We seek the share of O replaced by N at which the lattice parameter a of ThHf2O6 (P-31m) equals 5.49 Å to within 0.01 Å. The calculations use r2SCAN as implemented in the unnamed plane-wave code. Runs are limited to 0, 2.78, 5.56 and 16.67 %, and no intermediate settings are available.

We begin at 2.78 %, which gives 5.45 Å. Because this is below the target and one run cannot show the trend, a second run at 5.56 % is needed. It yields 5.46 Å. A linear estimate from the last two results places the target near 13.9 %. We therefore run at 16.67 %, the closest available setting, and obtain 5.49 Å. With this, the target of 5.49 Å is met within the tolerance, and the search stops here.